## Identifying a crystal with a required effective electron mass among crystals that contain niobium

Which of 14 crystals that contain niobium has an effective electron mass of 0.444 mₑ within 0.090 mₑ? To answer this, candidates were calculated one after another using r2SCAN as implemented in VASP. All calculations used structures that had been relaxed beforehand with PBEsol. Earlier calculations provide the band gap for every candidate. These values are collected in the following table.

| candidate | structure | band gap (eV) |
|---|---|---|
| Ba2ScNbO6 | Pmm2 | 1.446 |
| NbAlO4 | P2_12_12 | 2.740 |
| Ba2LaNbO6 | Pmm2 | 2.918 |
| NbInO4 | Cmmm | 2.524 |
| NaNbSO2 | P4/mmm | 1.225 |
| Lu2TaNbO8 | P2 | 3.987 |
| NbSbO4 | Cmmm | 0.392 |
| NbCuO3 | R-3c | 0.420 |
| Ta2NbVO10 | Pm | 1.802 |
| NbBiO4 | Cmmm | 1.571 |
| Li2TaNbO6 | R-3 | 3.318 |
| KNaTaNbO6 | Pmmm | 2.294 |
| Rb2TaNbO6 | Pm | 2.450 |
| TaNbAl2S8 | C2 | 1.852 |

Previous results for crystals that contain niobium show a general tendency for the effective electron mass to be larger when the band gap is larger, and candidates were chosen with this in mind.

The calculation for NbInO4, the first candidate, gives 0.691 mₑ. Since the result is too high, a candidate with a smaller band gap was selected, namely KNaTaNbO6 (2.294 eV), which gives 0.424 mₑ. This crystal is therefore the one sought, and the search ends here.